The target was a band gap of 2.6 eV, within 0.1 eV, among 10 crystals that contain cadmium. Calculations used LDA in VASP, one candidate at a time. The candidates and their known mean atomic masses are listed below.

```
candidate	structure	mean atomic mass (u)
CsCdCl3	P4/mmm	70.3
SrCd3	ReO3 type	106.2
SrCd3	Fm-3m	106.2
CdSe	zinc blende	95.7
SrCdSiS4	Ama2	50.9
SrCd	CsCl type	100.0
CdC2	I4/mmm	45.5
CdSe	wurtzite	95.7
CdO	rock salt	64.2
CdTe	zinc blende	120.0
```

The search drew on earlier results for crystals that contain cadmium, in which a higher mean atomic mass mostly coincided with a smaller band gap. Candidate 1, CdTe, gave a band gap of 0.7 eV. Too low. A lower mean atomic mass was sought, and CdO, at 64.2 u, gave 0.0 eV. The result for CdO moved away from the target, against the rule of thumb, so the mean atomic mass was not all that counted. The search continued. Since the value fell short of the target, CdC2 was chosen for its lower mean atomic mass of 45.5 u. Its result was 3.2 eV. A linear estimate from the last two results placed the target near a mean atomic mass of 49.0 u. The closest candidate left was SrCdSiS4, at 50.9 u, which gave 2.6 eV. It matched 2.6 eV within the tolerance, which identified it as the crystal looked for. The search took four runs.